Which crystal fits? A target minimum direct gap among crystals of three elements

We search 14 crystals of three elements for a minimum direct gap of 0.439 eV, within 0.100 eV. Each candidate needs its own calculation. These use r2SCAN in VASP 6.6.1. The mean nearest-neighbour distance of each candidate was calculated earlier. The next table gives these values.

| candidate | mean nearest-neighbour distance (Å) |
|---|---|
| B3SbAs2 (P3m1) | 2.095 |
| AlIn3Sb4 (Amm2) | 2.757 |
| AlIn4Sb5 (Cm) | 2.782 |
| CuPN2 (I-42d) | 1.757 |
| Mg2GeO4 (I-42d) | 1.829 |
| ZnSiP2 (P-4m2) | 2.291 |
| Ba3Pb2O7 (I4/mmm) | 2.303 |
| Sc2CdO4 (I-4) | 2.018 |
| WGeO5 (Pm) | 1.844 |
| Sn2SO5 (C2/m) | 1.761 |
| LuAsO3 (R-3c) | 2.003 |
| ScInO3 (R3m) | 2.088 |
| Ca2ZnH6 (I4/mmm) | 1.973 |
| Zn2SnO4 (Pbam) | 1.957 |

Among crystals of three elements, a larger mean nearest-neighbour distance mostly goes with a smaller minimum direct gap. This is known from earlier results. It guides the choice of candidates. We start with CuPN2. The result is 2.420 eV. The result is above the target. The next candidate should have a larger mean nearest-neighbour distance. We take Ba3Pb2O7, whose mean nearest-neighbour distance is 2.303 Å. It gives 0.998 eV. The last result is too high. We therefore try AlIn3Sb4, whose mean nearest-neighbour distance of 2.757 Å is larger. This gives 0.435 eV. This crystal meets the tolerance. The search ends after three runs.